**Exercise: finding a target electron affinity among films with (11-20) faces**

We search 12 films with (11-20) faces for an electron affinity of 1.76 eV, with a tolerance of 0.10 eV, calculating one candidate at a time with HSE06@PBE in GPAW. Before these calculations, all structures were relaxed using PBEsol. The table below lists the band gap of every candidate, taken from earlier calculations.

<table>
<tr><th>candidate</th><th>crystal structure</th><th>film</th><th>band gap (eV)</th></tr>
<tr><td>LaYO3(11-20)</td><td>P3m1</td><td>3.8 Å</td><td>4.3</td></tr>
<tr><td>KYF4(11-20)</td><td>R-3m</td><td>4.0 Å</td><td>8.6</td></tr>
<tr><td>GaAlSb2(11-20)</td><td>P3m1</td><td>6.5 Å</td><td>0.9</td></tr>
<tr><td>MgO2(11-20)</td><td>R-3m</td><td>6.3 Å</td><td>4.4</td></tr>
<tr><td>YHSe(11-20)</td><td>P-6m2</td><td>9.5 Å</td><td>2.5</td></tr>
<tr><td>NaInS2(11-20)</td><td>R-3m</td><td>3.8 Å</td><td>3.5</td></tr>
<tr><td>SrZnCdAs2(11-20)</td><td>P3m1</td><td>6.5 Å</td><td>1.0</td></tr>
<tr><td>ZnSe(11-20)</td><td>wurtzite</td><td>8.0 Å</td><td>3.2</td></tr>
<tr><td>Al2GaAs2P(11-20)</td><td>P3m1</td><td>5.9 Å</td><td>1.0</td></tr>
<tr><td>Ag2IBr(11-20)</td><td>R3m</td><td>6.7 Å</td><td>3.0</td></tr>
<tr><td>Ga2In2Sb3As(11-20)</td><td>–</td><td>9 Å, As at the surface</td><td>1.5</td></tr>
<tr><td>CaSb2O6(11-20)</td><td>P-31m</td><td>7.9 Å</td><td>3.4</td></tr>
</table>

Previous work on films with (11-20) faces shows that a larger band gap mostly comes with a smaller electron affinity, which gives us a sensible order in which to try the candidates.

First, ZnSe(11-20) is calculated, giving an electron affinity of 3.33 eV. The value lies above the target, and the next choice is therefore MgO2(11-20), with a larger band gap of 4.4 eV. Its result is 1.74 eV. This crystal meets the requirement, so no further candidates need to be checked.